# Share of B replaced by Al as a means of setting the mean nearest-neighbour distance of BP (zinc blende)

This page records a search for the share of B replaced by Al that brings the mean nearest-neighbour distance of BP (zinc blende) to 1.985 Å (tolerance 0.020 Å), using LAK as implemented in VASP 6.6.1. Results can be obtained at 0, 25, 50, 75 and 100 %, but not at intermediate or further settings.

The value obtained at 25 %, the starting point, is 2.068 Å.

The value is too high. To establish which way to move, a further run is made at 0 %, with the result 1.972 Å. This agrees with the target of 1.985 Å within the tolerance, and the search ends after two runs.